Which of 12 crystals that contain manganese has a Fermi velocity of 4.4 ×10⁵ m/s, within 0.1 ×10⁵ m/s? The Fermi velocity is calculated one candidate at a time with PBEsol in GPAW. The table below lists the mean nearest-neighbour distance of each candidate from earlier calculations.

| candidate | mean nearest-neighbour distance (Å) |
|---|---|
| Mn3Zn (I4/mmm) | 2.540 |
| Mn2NiPt (Cmmm) | 2.606 |
| MnMoH (P3m1) | 1.908 |
| MnSi (CsCl type) | 2.406 |
| MnGaPt2 (Heusler) | 2.661 |
| MnCoPdPt (P4mm) | 2.637 |
| MnZn3 (Cu3Au type) | 2.637 |
| MnGaRh2 (Heusler) | 2.593 |
| LaMnAu2 (P4/mmm) | 2.880 |
| MnRu (CsCl type) | 2.558 |
| MnIr (CsCl type) | 2.600 |
| MnGaAgPt (F-43m) | 2.687 |

In earlier results for crystals that contain manganese, mean nearest-neighbour distance and Fermi velocity mostly rise together. We pick candidates with this in mind. The search begins with Mn3Zn. The calculated Fermi velocity is 3.0 ×10⁵ m/s. The result falls short of the target. We move to LaMnAu2, with a larger mean nearest-neighbour distance of 2.880 Å, and get 4.4 ×10⁵ m/s. This crystal is the one that was looked for.